# Setting the pressure to get the target density for ZnCd5SeS5 (P3m1)

The question was what pressure brings the density of ZnCd5SeS5 (P3m1) to 4.704 g/cm³, give or take 0.006 g/cm³. I searched for the answer with PBE in Quantum ESPRESSO. The settings available to me are 0, 0.5, 1 and 1.5 GPa, and nothing in between.

At 1.5 GPa, the first result was 4.788 g/cm³.

The last result was too high, and since pressure raises the density, 0.5 GPa was the sensible next setting. That run gave 4.705 g/cm³. That does it: 0.5 GPa, with a value of 4.705 g/cm³, found in two runs.